At what biaxial strain in the (10-10) plane does Si3Ge7 (R3m) reach an in-plane stress of 1.50 GPa, within 0.30 GPa? To find out, I run calculations with Tersoff in LAMMPS. For reference, the settings that can be run are -1.6, -0.8, +0.8 and +1.6 %. Values in between cannot be computed directly.

Starting at -1.6 %, the calculation gives -3.07 GPa.

So far the result is too low. It is known that more stretching needs more tensile stress. That points to +0.8 % as the next setting, and it gives 1.42 GPa. The target is reached at +0.8 %, where the value is 1.42 GPa. In total, two runs were made.